Which of 12 crystals that contain cadmium has an effective hole mass of 3.101 mₑ, within 0.060 mₑ? The candidates were calculated one at a time with PBEsol in SIESTA to answer this.

Previous calculations supply the minimum direct gap for all candidates, listed in the table that follows.

```
candidate,structure,minimum direct gap (eV)
Cs2ZnCdO3,Pc,1.028
Mg3Zn2CdS6,P3m1,1.990
Zn4CdTe5,R3m,1.068
Mg2Cd2HgTe5,R3m,0.845
Mg2Zn5CdSe8,R3m,1.089
CdSnF4,R-3m,3.227
CdPb4Se5,I-4m2,0.740
Na2CdSnSe4,I-42m,1.503
MgCdSn2P4,I-4,0.983
Cd5HgSeS5,P3m1,0.625
MgCdSeS,P3m1,1.708
ScIn3Cd2O8,R-3m,1.506
```

Earlier results for crystals that contain cadmium show that those with a larger minimum direct gap mostly have a larger effective hole mass, and this guided the choice of candidates. The first candidate is MgCdSn2P4, whose effective hole mass comes out as 0.201 mₑ. Since the result lies below the target, the next candidate has a larger minimum direct gap. It is Mg3Zn2CdS6, at 1.990 eV, and it gives 0.601 mₑ. As the result falls short of the target, CdSnF4, with a larger minimum direct gap of 3.227 eV, is calculated next and gives 3.123 mₑ. This is the crystal that was sought, and the search ends here.